For Ge2SeS (single layer), the band gap depends on biaxial strain in its plane. The aim is a value of 1.133 eV, within 0.020 eV. The calculations are done with LDA in CP2K 2026.2. The settings at which a calculation may be performed are restricted to -1.2, 0, +1.2 and +2.4 %.

Start at 0 %. The result is 0.970 eV. This is too low. One run does not show which way to go. So the second run is at -1.2 %. It gives 0.767 eV.

A linear estimate from the last two runs points to about +1.0 %. The run at +1.2 % is the nearest possible. Its value is 1.137 eV. The target is met within the tolerance. That ends the search after three runs.

The next table gathers the runs. Each row is one run, in the order it was made.

```
strain (%)  band gap (eV)
0                   0.970
-1.2                0.767
1.2                 1.137
```